The aim is to find which of 12 crystals of space group I4_1/amd has a density of 8.32 g/cm³ within 0.20 g/cm³. Calculations with PET-OMAD-S in UPET treat the candidates one after the other.

We list the known mean atomic mass of the candidates below.

```json
[
  {"candidate": "LuTaO4", "mean atomic mass (u)": 70.0},
  {"candidate": "P2Se", "mean atomic mass (u)": 47.0},
  {"candidate": "LiInO2", "mean atomic mass (u)": 38.4},
  {"candidate": "BaSrAg4As4", "mean atomic mass (u)": 95.6},
  {"candidate": "ZrSiO4", "mean atomic mass (u)": 30.6},
  {"candidate": "HfO2", "mean atomic mass (u)": 70.2},
  {"candidate": "LaAl2", "mean atomic mass (u)": 64.3},
  {"candidate": "LuNbO4", "mean atomic mass (u)": 55.3},
  {"candidate": "YScN2", "mean atomic mass (u)": 40.5},
  {"candidate": "CaCrS4", "mean atomic mass (u)": 36.7},
  {"candidate": "LuVO4", "mean atomic mass (u)": 48.3},
  {"candidate": "AgSn", "mean atomic mass (u)": 113.3}
]
```

For crystals of space group I4_1/amd, a higher mean atomic mass mostly goes with a higher density in earlier results. We use this trend to choose the next candidate. We start with LiInO2 and obtain a density of 5.83 g/cm³. To bring the value up, we move to LuTaO4, which has a higher mean atomic mass (70.0 u). Its result is 8.18 g/cm³. With this result inside the tolerance, the search identifies this crystal and concludes after two runs.